At which pressure does the lattice parameter a of AlBN2 (Amm2) come to 6.483 Å, within 0.010 Å? Calculations with rVV10, carried out in the unnamed plane-wave code, are used to answer this. A run may be performed at each of the settings 0, 0.5, 1 and 1.5 GPa, but at no other setting.

The search begins at 0 GPa, where the result is 6.569 Å. The current value is too high. It is known that pressure usually shortens the lattice parameters, so the search continues with 0.5 GPa, which yields 6.476 Å. This lies within the tolerance of the target value, and no further runs are needed. An interpolation between the runs places the exact value of 6.483 Å at about 0.462 GPa.